### Matching the in-plane stress of In2S3 (R-3m) to a target value through the biaxial strain in the (0001) plane

The biaxial strain in the (0001) plane at which the in-plane stress of In2S3 (R-3m) reaches 1.180 GPa, within 0.200 GPa, is sought by calculations with r2SCAN+rVV10 in VASP 6.6.1. Calculations are available for -1.5, -0.75, +0.75 and +1.5 % only.

Starting at +1.5 %, a value of 2.208 GPa is obtained. It is known that more stretching needs more tensile stress. As the current value is too high, +0.75 % is run next and gives 1.130 GPa. The target of 1.180 GPa is met within the tolerance, and the search is stopped. Interpolation between the runs places exactly 1.180 GPa at about +0.785 %.